## Search of crystals that contain gallium for a specified value of maximum zone-centre phonon frequency without LO shift

This section describes a search among 12 crystals that contain gallium for one whose maximum zone-centre phonon frequency without LO shift equals 458.8 cm⁻¹, within 20.0 cm⁻¹. Each candidate is calculated individually with PET-OMAD-S in UPET 0.3.1.

Values of the volume per atom from earlier calculations are available for each candidate and are shown in the table below.

| candidate | volume per atom (Å³) |
|---|---|
| Al2Ga2InP5 (Imm2) | 21.2 |
| GaAlN2 (P3m1) | 10.9 |
| Ga6SbAs4P (R3) | 23.1 |
| GaN (wurtzite) | 11.4 |
| GaSb3As3P (R3m) | 31.3 |
| Al4Ga2Sb3As3 (Cm) | 25.7 |
| Al2GaIn2P5 (Cm) | 22.2 |
| ZnGa2Se4 (I-4) | 23.5 |
| Ga2InBAs4 (Pm) | 21.5 |
| Ba2TaGaO6 (P4/mmm) | 13.2 |
| Al2Ga2PN3 (Pmm2) | 12.8 |
| GaInAs2 (P-4m2) | 25.4 |

The selection of candidates is guided by earlier results for crystals that contain gallium, in which a larger volume per atom mostly goes with a lower maximum zone-centre phonon frequency without LO shift.

Starting with Al2GaIn2P5, the result obtained is 422.2 cm⁻¹.

This is too low, so a crystal with a smaller volume per atom is chosen next: Al2Ga2InP5, with a volume per atom of 21.2 Å³. It gives 452.4 cm⁻¹.

With this result the search is complete after two runs. The crystal matches 458.8 cm⁻¹ within the tolerance.